The band gap of Ba2LaNbO6 (C2/m) is to reach 3.644 eV, within 0.005 eV, by a suitable choice of biaxial strain in the (100) plane. Calculations with r2SCAN+rVV10 in VASP 6.6.1 find it. The structures had been relaxed beforehand with a different method, PBEsol. The available settings are limited to -3, -2, -1 and 0 %.

Run 1, at 0 %, gives 3.574 eV.

Too low already at the end setting: this leaves only the settings on one side. Trying −2 % next gives 3.643 eV.

This matches 3.644 eV within the tolerance, which ends the search.